## Picking out a crystal of wanted minimum direct gap from crystals that contain zinc

We search 15 crystals that contain zinc for one with a minimum direct gap of 1.31 eV, within 0.10 eV, computing candidates one by one with PBE in FLEUR MaX-R8.1. Geometries were relaxed with PBEsol before the runs reported here. Known values of mean atomic mass for all candidates:

| candidate | structure | mean atomic mass (u) |
|---|---|---|
| MgZn2O3 | I-4m2 | 34 |
| Zn2SeS | Pmn2_1 | 60 |
| Zn3TeS2 | P3m1 | 65 |
| Mg3Zn2O5 | I4/mmm | 28 |
| Mg2ZnO3 | C2/m | 27 |
| ZnBeSe2 | P3m1 | 58 |
| ZnSiO3 | Pnma | 28 |
| ZnSnAsP | I2_12_12_1 | 72 |
| Rb2MgZnH6 | Fm-3m | 27 |
| ZnSiN2 | R-3m | 30 |
| MgZn2SeS2 | P3m1 | 50 |
| Zn2CdSeS2 | P3m1 | 64 |
| K4ZnAs2 | R-3m | 53 |
| Sc2ZnO4 | spinel | 31 |
| MgZnHgS3 | P3m1 | 64 |

Earlier results for crystals that contain zinc show that those with a higher mean atomic mass mostly have a smaller minimum direct gap. This guides the choice of candidates. First up is ZnBeSe2: 2.31 eV. Above target, so we choose a higher mean atomic mass. ZnSnAsP (72 u) gives 0.39 eV. A straight line through the last two results puts the target at a mean atomic mass of about 65 u. Of the candidates left, Zn3TeS2 comes nearest with 65 u, and it gives 0.34 eV. Contrary to the rule of thumb, Zn3TeS2 moved further from the target. Mean atomic mass alone does not decide the outcome, and we carry on. With the result too low, we turn to Zn2SeS, which has a lower mean atomic mass (60 u). Result: 1.66 eV. With the result too high, we turn to Zn2CdSeS2, which has a higher mean atomic mass (64 u). Result: 1.36 eV. Here the search ends, since this is the crystal that was looked for.